Picking one of the crystals that contain arsenic by its estimated Vickers hardness

Our task is to find a crystal. It should have an estimated Vickers hardness of 5.2 GPa, within 0.1 GPa. The candidates are 12 crystals that contain arsenic, and we calculate them one by one with PBE in CP2K.

For each candidate, the formation energy has been calculated before. These values are collected below.

| candidate | structure | formation energy (eV/atom) |
|---|---|---|
| GaIn2Sb2As | Imm2 | -0.162 |
| Al3In2SbAs4 | Cm | -0.337 |
| Al3SbAs2 | Imm2 | -0.383 |
| Al3AsP2 | P3m1 | -0.597 |
| In4Sb2AsP | P3m1 | -0.141 |
| Al2In2Sb3As | Cmm2 | -0.187 |
| In3AsN2 | I-4m2 | 0.134 |
| Al2InAs3 | P3m1 | -0.396 |
| Al2AsP | P3m1 | -0.577 |
| Al3SbAs2 | I-4m2 | -0.369 |
| AlAs | zinc blende | -0.489 |
| GaIn2AsP2 | Imm2 | -0.295 |

The formation energy is a good guide here. For crystals that contain arsenic, earlier results show that a higher formation energy mostly means a lower estimated Vickers hardness. We choose candidates with this in mind.

We start with Al3In2SbAs4. The calculation gives 4.8 GPa. The target is higher than this. We move to a crystal with a lower formation energy. That is Al2InAs3, at -0.396 eV/atom. The result is 5.2 GPa. This is the crystal we were looking for. The search stops here.